## Setting the minimum direct gap of CuI (P3m1) by varying the number of layers

The task is to find the number of layers that brings the minimum direct gap of CuI (P3m1) to 1.69 eV, within 0.02 eV. Each run is a calculation with LDA in VASP. The structures used here come from an earlier relaxation with PBE+D3(BJ). Calculations are available only at the following settings: 1, 2, 3 and 4 layers.

At 3 layers, the starting point, the value is 1.59 eV. The value is below the target. The direction to move is not yet known, so we try 2 layers. The result is 1.70 eV. The result is close enough to 1.69 eV. The search is complete after two runs.